I wanted to know at which biaxial strain in its plane the band gap of GeS (single layer) would come to 1.341 eV, within 0.030 eV. This was worked out with PBE calculations in CP2K. For this question, the available settings were -3, -1.5, 0, +1.5 and +3 %, and each run used one of these values.

The first run, at 0 %, gave 1.755 eV. The value was above the target. Since one run could not show the direction, a second run was made at -1.5 %, which gave 1.577 eV. From a straight line through the two most recent runs, the target lay at about -3.5 %. The next run was made at -3 %, the nearest available setting, and gave 1.349 eV. Since this lay within the tolerance, no further runs were needed, and three runs had been made in total.